The target is a density of states near the Fermi level of 0.93 states/eV per atom for Ti2AlGa (Pmmm), with a tolerance of 0.01 states/eV per atom. The setting varied is the thickness of a film with (110) faces. Each run uses r2SCAN in the unnamed plane-wave code. Calculations are available only at 4.6, 6.9, 9.3 and 11.6 Å.

The first run is at 6.9 Å. It gives 1.03 states/eV per atom.
The target is lower than this. To learn which way to go, a second run is made at 4.6 Å. It yields 1.40 states/eV per atom.
The value moved away from the target. So the search turns to 9.3 Å, on the other side. The value there is 0.96 states/eV per atom.
The direction is right, the step too short. The next setting is 11.6 Å. It yields 0.94 states/eV per atom.
The result matches the target of 0.93 states/eV per atom within the tolerance. No further run is needed.